**Setting the biaxial strain in the (001) plane so that CoNi5 (C2/m) has the required volume per atom**

Find the biaxial strain in the (001) plane that brings the volume per atom of CoNi5 (C2/m) to 10.494 Å³ within 0.030 Å³. Calculations use PBEsol in VASP. Restrict the search to -2, -1, 0, +1 and +2 %, since these are the only settings at which runs can be carried out.

Starting at 0 %, the calculation gives 10.364 Å³. So far the result is too low, and stretching a crystal usually gives it more volume. This points to +1 %, where we obtain 10.512 Å³. The result agrees with the target of 10.494 Å³ within the tolerance, so no further runs are needed.